For Mg3Sb2 (P-3m1), we vary the strain along [11-20] under uniaxial stress until the volume per atom matches 27.12 Å³ within 0.02 Å³. All runs use MACE-MPA-0 in MACE. The available settings are limited to -2, -1, 0, +1 and +2 %.

The search begins at 0 %, which gives 26.96 Å³. We know that stretching a crystal usually gives it more volume. As the present value is too low, the search continues with +2 % and obtains 27.13 Å³. This lies within the tolerance of the target, and the search ends here. An interpolation between the runs places exactly 27.12 Å³ at about +1.88 %.